# Which of the crystals of space group I4/mmm has the bulk modulus we need

My goal was to find, among 8 crystals of space group I4/mmm, one whose bulk modulus comes to 97.74 GPa within 5.00 GPa. I ran LDA calculations in SIESTA for one candidate at a time. For each candidate, the volume per atom is known from calculations done before:

```
candidate  volume per atom (Å³)
VAl3                     14.032
Mg2Bi                    24.599
TiH2                      6.807
HfH2                      8.287
ZrH2                      8.788
SnH2                     12.022
CoSi2                    11.478
Ba4Sb2O                  33.963
```

Earlier results for crystals of space group I4/mmm show that those with a larger volume per atom mostly have a lower bulk modulus, so I used that to guide my choice.

I started with CoSi2, whose bulk modulus came out at 199.17 GPa. That was too high. I tried Mg2Bi next, with a volume per atom of 24.599 Å³, which is larger, and found 46.13 GPa. That was too low. I tried VAl3 next, with a volume per atom of 14.032 Å³, which is smaller, and found 133.18 GPa. After three runs, I have to stop the search without a match. Going by the results so far and the rule I used to pick candidates, the crystal we want should have a volume per atom between 14.032 Å³ and 24.599 Å³, but none of the candidates I haven't tried yet falls in that range. The closest I got was VAl3's, at 133.18 GPa.